The question addressed is which of 12 crystals of four elements has an elastic constant C44 of 38.31 GPa, within 1.00 GPa. The elastic constant C44 is calculated one candidate at a time with PET-OMat-S+D3(BJ) in UPET 0.3.1.

Below, the candidates are listed together with their volume per atom, known from earlier calculations.

| candidate | structure | volume per atom (Å³) |
|---|---|---|
| Zr2HfSeS5 | P3m1 | 22.158 |
| Al2InSbAs2 | I-4m2 | 26.678 |
| Na2MoSnO6 | R-3 | 11.791 |
| AlGaIn2P4 | P-4m2 | 22.734 |
| Al2GaSbAs2 | P3m1 | 24.882 |
| MgZn2Te2Se | I-4m2 | 27.749 |
| ZnBe3Te2S2 | R3m | 19.151 |
| Mg4Te2SeS | P-42m | 28.165 |
| SrGaGeH | P3m1 | 18.699 |
| ZrVSnS6 | P3m1 | 20.383 |
| Al2BAsP2 | I-4m2 | 17.803 |
| Cs5SrCaP3 | I-4m2 | 37.600 |

For crystals of four elements, it is known from earlier results that a larger volume per atom mostly goes with a lower elastic constant C44. Candidates are chosen with this in mind. A first calculation was made for MgZn2Te2Se, giving 22.38 GPa. Since the result was too low, ZrVSnS6 was chosen next for its smaller volume per atom of 20.383 Å³. A value of 13.34 GPa was obtained. Contrary to the rule of thumb, ZrVSnS6 gave a value further from the target, which shows that the volume per atom does not decide the matter alone. The search was then continued. To bring the result up, a candidate with a smaller volume per atom is needed. The next calculation is for Na2MoSnO6, with a volume per atom of 11.791 Å³, and gives 37.64 GPa. This crystal is therefore taken to be the one sought, and the search is concluded after three runs.